The question is at which share of Si replaced by Cr the distance to the site's neighbours of WSi2 (I4/mmm) reaches 2.6124 Å, within 0.0001 Å. Calculations with PBEsol in the unnamed plane-wave code are used to answer it. It should be recorded that runs were possible at 0, 5.56, 10 and 25 % and at no other settings.

The series began at 0 %, with a result of 2.6120 Å.

Because the first run was made at the extreme setting and its result was too low, the search can proceed in one direction only. The run at 5.56 % followed and gave 2.6123 Å. This result falls within the accepted tolerance around the target of 2.6124 Å. No further setting was tested.